**Screening of crystals that contain silver for bulk modulus**

The task is to identify which of 14 crystals that contain silver has a bulk modulus of 260.10 GPa, within 5.00 GPa. The bulk modulus is calculated for one candidate at a time with PBEsol in the unnamed code. For each candidate, the formation energy is already known from previous calculations and is listed below.

| candidate | structure | formation energy (eV/atom) |
|---|---|---|
| Al2GaAg3S6 | P31m | −0.63 |
| NiAgIr2 | P4/mmm | 0.42 |
| Cu3AgBr4 | P-43m | −0.32 |
| Y4GaAgHg2 | R-3m | −0.54 |
| AgSbS2 | R3m | −0.15 |
| AlCuAg | C2/m | −0.08 |
| TiCuAgRu | I-4m2 | −0.11 |
| Sc2GaAg | P4/mmm | −0.49 |
| NiCu2Ag | P4mm | 0.11 |
| BaLiAgGeSe4 | I-4 | −0.93 |
| TaAg4 | I4/m | 0.32 |
| CuAgHgSnSe4 | I-4 | −0.23 |
| AlNi2AgTe4 | I-42m | −0.11 |
| LiAl3Ag2Te6 | P31m | −0.34 |

For crystals that contain silver, earlier results indicate that the bulk modulus is mostly higher where the formation energy is higher. This trend is used to select the next candidate.

The search begins with BaLiAgGeSe4. Its bulk modulus is calculated as 39.12 GPa.

To raise the result, the next crystal has a higher formation energy: TaAg4, at 0.32 eV/atom. Its calculation gives 149.95 GPa.

The result lies below the target, so NiAgIr2 is taken next because of its higher formation energy of 0.42 eV/atom. It gives 260.46 GPa.

This is the crystal in question, and no further candidates are examined.